This search concerns Ba2TiPbO6 (Fm-3m) and its volume per atom. The target is 14.42 Å³, with a tolerance of 0.03 Å³. The setting to vary is the biaxial strain in the (001) plane, and the runs use PET-OMAD-S in UPET 0.3.1. Calculations are available only at 0, +1, +2 and +3 %.

The search starts at 0 %. The result is 14.05 Å³.

At this point the value is too low. The relevant fact is that stretching a crystal usually gives it more volume. This points to +2 % as the next setting. The run gives 14.44 Å³.

This is within the tolerance of the target. The search stops here.

An interpolation between the runs puts exactly 14.42 Å³ at about +1.90 %.